To identify which of 14 films that contain silicon has a work function of 4.94 eV within 0.06 eV, we calculate the candidates one at a time with PBEsol in VASP.

Earlier calculations report the mean nearest-neighbour distance of all candidates, and the table below summarises these values.

```
candidate         crystal structure                     film  mean nearest-neighbour distance (Å)
TaIrSi(010)                    Pnma                    3.8 Å                                2.506
ZrPtSi2(010)                 Pmc2_1                   13.9 Å                                2.532
WSi2(110)                    I4/mmm                   11.3 Å                                2.536
NiSi(100)                      Pmmn                    8.8 Å                                2.298
Si7C(100)                      C2/m                    3.7 Å                                2.173
WSiGe(110)                   P4/mmm                    6.9 Å                                2.545
TiWSi2Ge2(100)                   C2                    4.2 Å                                2.569
Hf3TaPd3Si2(001)                  –  11 Å, Ta at the surface                                2.561
CoSi2(110)                        –   9 Å, Si at the surface                                2.287
CaSi(100)                      Cmcm                   11.2 Å                                2.726
CrCo2Si(110)                Heusler                    3.9 Å                                2.334
PtSi(010)                      Pnma                    3.6 Å                                2.429
HfMoSi(100)                    Pnma                    6.9 Å                                2.544
CoReSi2(001)                   P2_1                    4.7 Å                                2.354
```

In earlier results for films that contain silicon, the work function is mostly smaller where the mean nearest-neighbour distance is larger. This guides which candidate we examine next.

The search begins with CrCo2Si(110), which yields 4.69 eV. The value falls short of the target, and we choose NiSi(100), whose mean nearest-neighbour distance is smaller at 2.298 Å. It gives 4.84 eV. The last two results place the target at a mean nearest-neighbour distance of about 2.274 Å on a straight line. Nearest among the remaining crystals is CoSi2(110) (2.287 Å), which gave 4.93 eV. This crystal is the one sought, and the search ends.